Which of 11 crystals that contain lanthanum has an effective hole mass of 2.05 mₑ, within 0.05 mₑ? The effective hole mass is calculated for one candidate at a time, with r2SCAN+rVV10 in VASP. Structural relaxation was carried out beforehand, with PBEsol. Earlier calculations give the band gap for each candidate, as shown below.

| candidate | band gap (eV) |
|---|---|
| LaLuTa2O8 (C2) | 4.4 |
| LaLuMgO4 (I4mm) | 3.4 |
| LaAlO3 (Imma) | 4.3 |
| LaLuMgSe4 (I4mm) | 1.5 |
| LaScAl2O6 (Imm2) | 4.2 |
| La3TaO7 (C222_1) | 4.1 |
| LaYSc2O6 (P-3m1) | 3.7 |
| SrLaInO4 (I4mm) | 3.3 |
| Li2La2Ti3O10 (I4/mmm) | 2.5 |
| LaLuMgS4 (I4mm) | 2.0 |
| LaScO3 (P3m1) | 4.0 |

Among crystals that contain lanthanum, a larger band gap has mostly been found together with a larger effective hole mass in earlier results. The search makes use of this. We begin with La3TaO7, which gives 1.98 mₑ. Too low. We move to a larger band gap and take LaAlO3, whose band gap is 4.3 eV. The result is 1.56 mₑ. The calculation for LaAlO3 does not follow the rule of thumb, since it moved away from the target. The band gap alone is therefore not decisive, and the search continues. Since the value lies below the target, LaLuTa2O8 follows, with its larger band gap of 4.4 eV. It yields 2.04 mₑ. This agrees with the target of 2.05 mₑ within the tolerance, which identifies the crystal sought after three runs.